Picking out one of the crystals of space group R3m by its minimum direct gap

We search 17 crystals of space group R3m for a minimum direct gap of 2.60 eV, within 0.09 eV, calculating one candidate at a time with PBEsol in the unnamed code.

Previous calculations supply the formation energy for all candidates, which the table shows.

| candidate | formation energy (eV/atom) |
|---|---|
| Al4HgAs4Se | -0.3985 |
| Al2SbAs | -0.2432 |
| Al2Ga2Sb3As | -0.1639 |
| Ga7As6P | -0.3237 |
| CsKNb2O6 | -2.4895 |
| BaSrZr2O6 | -3.3502 |
| AlGa4P5 | -0.4427 |
| Mg4CdSe2S3 | -1.1841 |
| SiGe4SnN8 | -0.1401 |
| HfC | -0.3419 |
| SrZrO2 | -2.4731 |
| YSc2In2N5 | -1.0868 |
| Ga2In5P7 | -0.2382 |
| MgHgTe2 | -0.4762 |
| Al3GaInN5 | -0.9136 |
| PtSn3SeS7 | -0.4416 |
| Al4CdAs4Se | -0.4566 |

For crystals of space group R3m, earlier results link a higher formation energy to a smaller minimum direct gap in most cases. We let this steer the search. We start with SiGe4SnN8, whose minimum direct gap comes out at 1.51 eV. The result falls short, so we pick Mg4CdSe2S3, whose formation energy is lower at -1.1841 eV/atom. We obtain 2.06 eV. Linear estimate: a formation energy of about -2.2091 eV/atom. Among the remaining crystals, SrZrO2 (-2.4731 eV/atom) comes nearest, and its result is 0.67 eV. The result for SrZrO2 moves away from the target, against the rule of thumb, so the formation energy does not decide everything. Since the value lies below the target, we move to a lower formation energy and take BaSrZr2O6, at -3.3502 eV/atom. It yields 3.30 eV. Since the value lies above the target, we move to a higher formation energy and take CsKNb2O6, at -2.4895 eV/atom. It yields 2.63 eV. That value matches the target, 2.60 eV, and the search ends after five runs.